## Biaxial strain in the (0001) plane needed to reach a target density for Mo2SeS3 (R3m)

Sought here is the biaxial strain in the (0001) plane that gives Mo2SeS3 (R3m) a density of 5.81 g/cm³ within 0.01 g/cm³. The values come from PBE+D3(BJ) in VASP. Sampling is restricted to -3, -2, -1 and 0 %, with nothing in between.

The search begins at -3 %, with a result of 5.98 g/cm³. So far the result is too high. Because stretching a crystal usually lowers its density, the search turns to -2 %. The run there gives 5.89 g/cm³. A straight line through the last two runs reaches the target at about -1.1 %. The nearest available setting, -1 %, gives 5.81 g/cm³. Target reached: -1 % gives 5.81 g/cm³, close enough to 5.81 g/cm³, after three runs in all.